We searched for the biaxial strain in the (001) plane that brings the volume per atom of Ni3Sn2Sb2 (Cm) to 19.15 Å³ within 0.04 Å³, calculating each setting with MACE-MPA-0 in MACE 0.3.16. Calculations are available only at -1.5, 0, +1.5 and +3 %, so the answer is limited to these settings.

A first calculation at -1.5 % yields 18.32 Å³.

It is known that stretching a crystal usually gives it more volume. As the value so far is too low, the search turned to 0 %, where the result was 18.58 Å³.

The last two runs, joined by a straight line, suggest roughly +3.3 %, and the nearest setting we could use, +3 %, yields 19.17 Å³.

With this the target of 19.15 Å³ is met within the tolerance, and the search is complete.